We used SevenNet 0.13.0 with SevenNet-0 to work out which share of Ge replaced by Sn gave SiGe3O8 (C2) a density of 3.542 g/cm³, allowing 0.030 g/cm³ either way. Only the settings 0, 33.3, 66.7 and 100 % are admissible for the calculations.

The first run, at 0 %, gave 3.325 g/cm³. That first run, at the outermost setting, gave a value that was too low. Nothing lay past it, so we went the other way to 33.3 %, and the result was 3.539 g/cm³. That met the target. At 33.3 % we had 3.539 g/cm³, close enough to 3.542 g/cm³, after two runs.